**Which of the crystals of space group P4/nmm that contain fluorine has the wanted band gap**

Which of 14 crystals of space group P4/nmm that contain fluorine has a band gap of 5.255 eV, within 0.200 eV? Candidates are calculated one by one with LDA in FLEUR MaX-R8.1. All crystals were relaxed with PBEsol first.

For all candidates, the mean atomic mass is available beforehand:

| candidate | mean atomic mass (u) |
|---|---|
| LaOF | 58.0 |
| SrClF | 47.4 |
| CaClF | 31.5 |
| LaSF | 63.3 |
| SrZnAsF | 61.7 |
| BaCdAsF | 85.9 |
| BaClF | 63.9 |
| CaZnAsF | 49.8 |
| BaCuTeF | 86.9 |
| BaCdSbF | 97.6 |
| BaBrF | 78.7 |
| BaCuSeF | 74.7 |
| BaIF | 94.4 |
| In2AsF | 80.9 |

In earlier results on crystals of space group P4/nmm that contain fluorine, mean atomic masses and band gaps mostly move in opposite directions: a higher mean atomic mass, a smaller band gap. That guides the choice.

1. To begin, SrZnAsF was calculated. It gives 0.605 eV.
2. Too low. A crystal with a lower mean atomic mass comes next: CaClF, at 31.5 u. It gives 5.372 eV.

Done in two runs: this crystal is the one that was looked for.